Finding the biaxial strain in the (0001) plane at which AlGaSbAs (R3m) reaches a set density

Question: which biaxial strain in the (0001) plane gives AlGaSbAs (R3m) a density of 4.860 g/cm³, within 0.020 g/cm³? It is answered by runs with PBEsol in the unnamed plane-wave code. The setting must be one of -3, -1.5, 0, +1.5 and +3 %, as no other runs are possible.

At 0 %, the first run gives 4.747 g/cm³.

Here the value is too low. It is known that stretching a crystal usually lowers its density, so -1.5 % is chosen next. The run gives 4.855 g/cm³.

Since this lies within the tolerance of the target value, no further runs are needed.